# Which pressure gives the wanted volume per atom for CdHgS2 (P3m1)

Target: a volume per atom of 23.653 Å³ for CdHgS2 (P3m1), within 0.100 Å³. The setting to vary is the pressure. All runs use PET-OMAD-S in UPET. Only 0, 2, 4 and 6 GPa can be used. Other settings are not available for runs.

The opening run uses 0 GPa. It yields 25.026 Å³.

The value so far is too high. It is known that pressure lowers the volume per atom. The next setting is therefore 4 GPa. It gives 23.592 Å³.

This lies within the tolerance. The search took two runs.

Interpolation between the runs puts exactly 23.653 Å³ at about 3.83 GPa.